At which biaxial strain in the (001) plane does the mean nearest-neighbour distance of Hf3CN2 (P2_1/m) come to 2.2615 Å, within 0.0020 Å? We answer this with PBEsol calculations in VASP. The search is limited to the settings -2, -1, 0, +1 and +2 %.

At 0 %, the first run yields 2.2474 Å.
The value so far is too low. We know that stretching a crystal usually moves its atoms apart. The next setting is therefore +1 %. It gives 2.2561 Å.
The linear estimate from the last two runs is about +1.6 %. We run the nearest setting, +2 %. The result is 2.2651 Å.
The search ends without a match. Neighbouring settings +1 % and +2 % bracket the target 2.2615 Å. Both results lie outside the tolerance. Setting +2 % comes closest, with 2.2651 Å. Interpolating between the two gives about +1.6 %.

The next table gives each run from this solution in sequence.

| strain (%) | mean nearest-neighbour distance (Å) |
|---|---|
| 0 | 2.2474 |
| 1 | 2.2561 |
| 2 | 2.2651 |